Selection of a crystal by defect formation energy from point defects in crystals that contain tantalum

The aim is to find, among 13 point defects in crystals that contain tantalum, one with a defect formation energy of 13.104 eV, within 0.600 eV. Candidates are calculated one after the other with r2SCAN in VASP. From earlier calculations, the outward shift of the neighbours is known for each candidate. The values are:

```json
[
  {"candidate": "Sc2TaNbO8", "crystal structure": "P2", "defect": "O vacancy (site 4 of 4), cell of 23 atoms", "mean outward shift of neighbours (Å)": -0.01},
  {"candidate": "TaB2", "crystal structure": "P6/mmm", "defect": "B vacancy, cell of 23 atoms", "mean outward shift of neighbours (Å)": -0.02},
  {"candidate": "Ta5Si3", "crystal structure": "I4/mcm", "defect": "Si vacancy (10-fold site), cell of 31 atoms", "mean outward shift of neighbours (Å)": -0.01},
  {"candidate": "TiTa2NbC4", "crystal structure": "R3m", "defect": "Ti-on-Ta antisite (site 2 of 2), cell of 32 atoms", "mean outward shift of neighbours (Å)": -0.01},
  {"candidate": "TiTaMo2Si8", "crystal structure": "C222", "defect": "Mo vacancy, cell of 23 atoms", "mean outward shift of neighbours (Å)": -0.04},
  {"candidate": "TiTa2C3", "crystal structure": "Immm", "defect": "C vacancy (site 2 of 2), cell of 29 atoms", "mean outward shift of neighbours (Å)": 0.10},
  {"candidate": "HfTiTa2Si8", "crystal structure": "Pm", "defect": "Ta-on-Si antisite (site 3 of 8), cell of 24 atoms", "mean outward shift of neighbours (Å)": 0.09},
  {"candidate": "Ta2CoO6", "crystal structure": "P4_2/mnm", "defect": "Co-on-Ta antisite, cell of 36 atoms", "mean outward shift of neighbours (Å)": 0.07},
  {"candidate": "TaAgO3", "crystal structure": "R-3c", "defect": "Ta vacancy, cell of 39 atoms", "mean outward shift of neighbours (Å)": 0.17},
  {"candidate": "TaNb3Al4O16", "crystal structure": "Immm", "defect": "Al vacancy (site 1 of 2), cell of 23 atoms", "mean outward shift of neighbours (Å)": 0.23},
  {"candidate": "HfTaNbC3", "crystal structure": "P3m1", "defect": "Ta-on-Hf antisite, cell of 24 atoms", "mean outward shift of neighbours (Å)": -0.03},
  {"candidate": "TaNbN2", "crystal structure": "Cm", "defect": "Ta vacancy (site 1 of 2), cell of 23 atoms", "mean outward shift of neighbours (Å)": 0.14},
  {"candidate": "Zr3TaC4", "crystal structure": "R-3m", "defect": "Zr vacancy (site 1 of 2), cell of 31 atoms", "mean outward shift of neighbours (Å)": 0.09}
]
```

Previous results on point defects in crystals that contain tantalum indicate that the defect formation energy is mostly higher when the outward shift of the neighbours is larger. This trend directs the search. For the C vacancy in TiTa2C3, the first candidate, the defect formation energy is 0.784 eV. Since the value is below the target, the search moves to a larger outward shift of the neighbours. The Al vacancy in TaNb3Al4O16, at 0.23 Å, yields 13.104 eV. With this result inside the tolerance, the crystal is identified and the search is complete after two runs.